**PtSn2 (fluorite): density against strain along [111] under uniaxial stress**

Goal: the strain along [111] under uniaxial stress where PtSn2 (fluorite)'s density comes to 10.699 g/cm³, within 0.009 g/cm³. Calculations are done with PBEsol in VASP 6.6.1. Runs are possible only at -3, -1.5, 0, +1.5 and +3 %.

The calculation at 0 % comes first. It gives 10.669 g/cm³.

So far the value is too low. Since stretching a crystal usually lowers its density, we move to −3 %. The result is 10.763 g/cm³.

From the last two runs, a straight line puts the target at about −1.0 %. The nearest setting is −1.5 %. There we get 10.715 g/cm³.

No available setting hits 10.699 g/cm³. It lies between the results for −1.5 % and 0 %, and both are outside the tolerance. The best is −1.5 %, with 10.715 g/cm³. A straight line between the two results gives about −1.0 %.